Which of the 13 crystals that contain caesium has a minimum direct gap within 0.100 eV of 3.850 eV? I calculated the candidates in turn with r2SCAN+rVV10, using VASP 6.6.1. Before these calculations, the structures were relaxed with a different method, PBE.

The candidates and their known mean atomic masses are as follows.

```json
[
  {"candidate": "Cs2CdF4", "structure": "I4/mmm", "mean atomic mass (u)": 65},
  {"candidate": "Cs2HF", "structure": "R-3m", "mean atomic mass (u)": 71},
  {"candidate": "CsPbI3", "structure": "cubic perovskite", "mean atomic mass (u)": 144},
  {"candidate": "CsAg3O2", "structure": "P-3m1", "mean atomic mass (u)": 81},
  {"candidate": "Cs4P3Br3", "structure": "Cm", "mean atomic mass (u)": 86},
  {"candidate": "Cs2NaLaCl6", "structure": "Fm-3m", "mean atomic mass (u)": 64},
  {"candidate": "Cs2Se3", "structure": "Cmc2_1", "mean atomic mass (u)": 101},
  {"candidate": "CsRbLi4I6", "structure": "C2/m", "mean atomic mass (u)": 84},
  {"candidate": "Cs2RbLaCl6", "structure": "Fm-3m", "mean atomic mass (u)": 70},
  {"candidate": "CsMnI3", "structure": "P6_3/mmc", "mean atomic mass (u)": 114},
  {"candidate": "CsPbBr3", "structure": "cubic perovskite", "mean atomic mass (u)": 116},
  {"candidate": "CsMgI3", "structure": "P6_3/mmc", "mean atomic mass (u)": 108},
  {"candidate": "Cs4CdHgTe2", "structure": "R-3m", "mean atomic mass (u)": 137}
]
```

Among crystals that contain caesium, a higher mean atomic mass has generally gone together with a smaller minimum direct gap in earlier results. The selection here is guided accordingly.

The first candidate is CsPbI3, with a calculated minimum direct gap of 1.773 eV.

Too low, so CsMgI3 was next, as its mean atomic mass of 108 u is lower. The result was 3.804 eV.

CsMgI3 meets the target with 3.804 eV, after two runs.